Using PBE+D3 in SIESTA, I vary the share of In replaced by Al until the volume per atom of GaIn3P4 (P-43m) is 20.948 Å³ to within 0.200 Å³. My runs have to be done at one of 0, 33.3, 66.7 and 100 %.

Run 1 at 66.7 %: 22.069 Å³. That is too high, and one run does not tell me which way to go, so I made a second run at 33.3 %. It gives 23.434 Å³. A straight line through the last two runs reaches the target at about 94 %. The nearest setting available is 100 %, which gives 20.816 Å³. This is within tolerance, so the search ends after three runs.